This workflow searches 13 crystals with the Heusler structure that contain copper for an entropy at 298 K of 33.1 J/(K·mol of atoms), accepting results within 0.3 J/(K·mol of atoms). Each candidate is calculated in turn with PBEsol in VASP. The candidates, with their known values of mean atomic mass, are as follows.

```
candidate  mean atomic mass (u)
LiZnCu2                      50
YCu2Sn                       84
YInCu2                       83
ScInCu2                      72
TaGaCu2                      94
LiAlCu2                      40
LiCu2Ge                      52
HfZnCu2                      93
ScGaCu2                      60
TiGaCu2                      61
NbAlCu2                      62
TiInCu2                      72
ZrInCu2                      83
```

In earlier results for crystals with the Heusler structure that contain copper, crystals whose mean atomic mass is higher mostly have an entropy at 298 K that is higher as well. This trend steers the search.

The first candidate is ScInCu2, with a calculated entropy at 298 K of 36.6 J/(K·mol of atoms). The result lies above the target. We therefore move to a lower mean atomic mass and try LiCu2Ge (52 u), which gives 32.1 J/(K·mol of atoms). Linear estimate for the mean atomic mass at the target: about 56 u. Nearest remaining candidate: ScGaCu2, at 60 u, giving 35.3 J/(K·mol of atoms). After three runs, the workflow stops without finding a suitable crystal. The rule that guided the search, taken together with the values obtained, places the required mean atomic mass between 52 u and 60 u. No untried candidate lies within that interval. The nearest value came from LiCu2Ge, with 32.1 J/(K·mol of atoms).